The strain along [010] under uniaxial stress at which MnCoPdPt (Pmmm) reaches a desired mean nearest-neighbour distance

We look for the strain along [010] under uniaxial stress that brings the mean nearest-neighbour distance of MnCoPdPt (Pmmm) to 2.6648 Å, within 0.0010 Å, using PBE calculations in VASP 6.6.1. We can compute the crystal only at -2.4, -1.6, -0.8 and 0 %.

The search opens at 0 % with a result of 2.6848 Å. The current value is too high. It is known that stretching a crystal usually moves its atoms apart, so the search shifts to -0.8 % and finds 2.6769 Å. A straight line through the last two runs reaches the target at about -2.03 %. The nearest available setting is -2.4 %, and it gives 2.6617 Å. The target lies between the results at -2.4 % and -0.8 %, so we try -1.6 % in between. It gives 2.6692 Å. The search ends without a match. Settings -2.4 % and -1.6 % sit next to each other and their results enclose the target of 2.6648 Å, but each falls outside the tolerance. The best available is -2.4 %, giving 2.6617 Å. Interpolating linearly between the two puts the target at roughly -2.07 %.